The question here is at which pressure the density of NiCu (Cmmm) reaches 9.465 g/cm³, within 0.030 g/cm³. We'll answer it with PBE calculations in Quantum ESPRESSO 7.5. Keep in mind that the choices are 0, 3, 6, 9 and 12 GPa. We can't do a run at any other setting.

Starting at 6 GPa, we get 9.225 g/cm³. We know that pressure raises the density. With the current value too low, the sensible next step is 12 GPa, and that gives 9.483 g/cm³. That's within the tolerance of the target, so we can stop here.